Goal: a density of 2.92 g/cm³, within 0.10 g/cm³, among 8 crystals that contain oxygen. Candidates are run singly with PBE+D3 in Quantum ESPRESSO. Candidates and their mean atomic mass, known beforehand:

```
candidate            mean atomic mass (u)
Li2O (antifluorite)                  10.0
MgCO3 (R-3c)                         16.9
MgIn2O4 (spinel)                     45.4
MgZnO2 (R-3m)                        30.4
MgZnO2 (R3m)                         30.4
SiO2 (P3_221)                        20.0
ZnPb3O4 (P4mm)                       93.9
Mg2SiO4 (spinel)                     20.1
```

Earlier results for crystals that contain oxygen mostly pair a higher mean atomic mass with a higher density. The next candidate is chosen on that basis.

The search starts with ZnPb3O4: density is 8.41 g/cm³. To bring the value down, Mg2SiO4 (mean atomic mass 20.1 u, so lower) is tried: 3.50 g/cm³. The last two results, joined by a straight line, point to a mean atomic mass of about 11.4 u. Next is Li2O (10.0 u): 2.12 g/cm³. A straight-line estimate gives a mean atomic mass of about 15.9 u. Of the remaining candidates, MgCO3 at 16.9 u is nearest. Result: 2.95 g/cm³. With this result inside the tolerance, this crystal is the answer. The search ends.